# Strain along [001] under uniaxial stress needed for a chosen mean nearest-neighbour distance in WO3 (ReO3 type)

I look for the strain along [001] under uniaxial stress that gives WO3 (ReO3 type) a mean nearest-neighbour distance of 1.8901 Å, within 0.0020 Å. Method: PBEsol, run in Quantum ESPRESSO 7.5. Only -4.5, -3, -1.5 and 0 % can be computed, so I stay with those.

I start at 0 %. It gives 1.9039 Å.

I need to correct a value that is too high. Given that stretching a crystal usually moves its atoms apart, the setting to try is -1.5 %. It yields 1.8903 Å. This is close enough to 1.8901 Å. The search ends after two runs.